At which pressure does the isotopically pure lattice thermal conductivity at 300 K of GaN (wurtzite) come to 305 W/(m K)? We accept results within 4 W/(m K). The calculations use PET-OMat-S in UPET 0.3.1. The runs are limited to 0, 2.5, 5 and 7.5 GPa.

The first result, at 0 GPa, is 248 W/(m K).

The search started at one end of the range, and the result was too low. That leaves only the settings on one side. I chose 5 GPa for the next run. The result was 304 W/(m K).

This is within the tolerance, and the search is finished.